Which biaxial strain in the (001) plane gives CoCu6Pt (P4/mmm) a volume per atom of 11.78 Å³, within 0.01 Å³? Runs with EAM in LAMMPS are carried out until this is settled. The setup permits calculations at 0, +0.8, +1.6 and +2.4 %, and no other values can be chosen.

At 0 %, the calculation yields 11.65 Å³. The value obtained so far is too low. Since stretching a crystal usually gives it more volume, the next run uses +0.8 %, which gives 11.71 Å³.

The last two runs suggest, by a linear estimate, a setting of about +1.73 %. The closest one available is +1.6 %, and it yields 11.77 Å³. The result falls within the tolerance, and the search stops after three runs.

All of the runs discussed so far are collected in the following table, in the order of execution.

```json
[
  {"strain (%)": 0, "volume per atom (Å³)": 11.65},
  {"strain (%)": 0.8, "volume per atom (Å³)": 11.71},
  {"strain (%)": 1.6, "volume per atom (Å³)": 11.77}
]
```